Using PET-OMat-S in UPET, we went through 10 crystals of space group I4/mmm that contain phosphorus one candidate at a time, looking for one with a Debye temperature of 262.49 K, within 10.00 K. For reference, the table below lists the volume per atom of each candidate, taken from earlier calculations.

```
candidate   volume per atom (Å³)
FeP                        12.21
Ca4P2O                     21.95
BaMnBiP                    27.52
CsV2P2                     23.75
YNi2P2C                    13.48
Zr2TaP3                    17.66
Hf2Nb2PC2N                 13.19
Cd2Pt10AsP                 16.44
CsZr2P2                    31.24
CsTi2P2                    27.11
```

For crystals of space group I4/mmm that contain phosphorus, earlier results indicate that the Debye temperature is mostly lower where the volume per atom is larger. We rely on this when choosing candidates.

1. First in line is FeP. Its Debye temperature is 367.37 K.
2. Since the value is too high, the next candidate should have a larger volume per atom. We chose Zr2TaP3, with 17.66 Å³, and found 400.29 K.
3. Contrary to the rule of thumb, Zr2TaP3 takes us further from the target. The volume per atom evidently does not decide everything, and the search goes on. Being above the target, this calls for a candidate with a larger volume per atom. CsV2P2, at 23.75 Å³, gives 259.74 K.

That result lies within the tolerance, which makes this crystal the one sought. The search took three runs in total.